# A crystal with the wanted electron affinity among films with (001) faces

The target was an electron affinity of 5.800 eV, within 0.200 eV. The candidates were 13 films with (001) faces. I calculated one at a time, with LDA in VASP. These are the band gaps from earlier calculations, one per candidate.

| candidate | crystal structure | film | band gap (eV) |
|---|---|---|---|
| AlGaInN3(001) | P2_1 | 9.8 Å | 1.68 |
| TiO2(001) | P4_2/mnm | 4.4 Å | 1.36 |
| MgO(001) | – | 8 Å, O at the surface | 3.72 |
| AgTcO4(001) | I4_1/a | 5.5 Å | 1.04 |
| Ta2O5(001) | C2/m | 3.4 Å | 0.84 |
| ZrHfO4(001) | P2_1/c | 10.7 Å | 3.51 |
| ZrSO(001) | P2_13 | 11.3 Å | 1.83 |
| SiGeO4(001) | P-42_1m | 11.1 Å | 1.07 |
| BaCO3(001) | Pnma | 13.3 Å | 3.69 |
| Si(001) | diamond | 5.4 Å, H-capped | 1.84 |
| ScTaO4(001) | P2/c | 10.1 Å | 3.23 |
| Sn2Pb3S5(001) | – | 15 Å, Sn at the surface | 0.47 |
| Ti3S2O4(001) | – | 9 Å, S at the surface | 0.46 |

Earlier results help here. For films with (001) faces, those with a larger band gap mostly show a smaller electron affinity. So the band gap guides the search. I started with SiGeO4(001), which gave 5.554 eV. Too low. Next was Ta2O5(001), with a smaller band gap of 0.84 eV. The result was 4.687 eV. The result for Ta2O5(001) moved away from the target, against the rule of thumb. So band gap isn't all that counts. I carried on with the search. Since the result is too low, a candidate with a smaller band gap was selected, namely Ti3S2O4(001) (0.46 eV), which gives 5.757 eV. That matches 5.800 eV within the tolerance. This is the one. It took three runs.